**Finding the biaxial strain in the (010) plane that gives W3MoSe8 (Pmm2) a target in-plane stress**

At which biaxial strain in the (010) plane does the in-plane stress of W3MoSe8 (Pmm2) reach 1.8 GPa, within 0.4 GPa? This is answered here by calculations with CHGNet 0.3.0+D3(BJ) in the chgnet package. For reference, the available settings are -2, -1, +1 and +2 %, and no others.

At -1 %, the first calculation yields -2.8 GPa.

The value so far is too low. Since more stretching needs more tensile stress, the next run moves to +1 %, which gives 1.8 GPa. This falls within the tolerance, so the search is complete.